Finding the strain along [001] under uniaxial stress that gives Si2GeSnO8 (P1) the wanted minimum direct gap

Using HSE06@PBE in GPAW, I search for the strain along [001] under uniaxial stress at which the minimum direct gap of Si2GeSnO8 (P1) equals 4.842 eV, within 0.005 eV. The crystal structures used here had already been relaxed with PBE. The settings at which I am able to carry out runs are -0.8, 0, +0.8 and +1.6 %.

A run at +0.8 % comes first, and it yields 4.785 eV. That is too low, and a single run does not tell me which way to go, so I make a second run at 0 %. It gives 4.817 eV. From the last two runs, a straight line suggests about -0.62 %. I take -0.8 %, the nearest available setting, which gives 4.839 eV. The result is close enough to the target, so I end the search after three runs.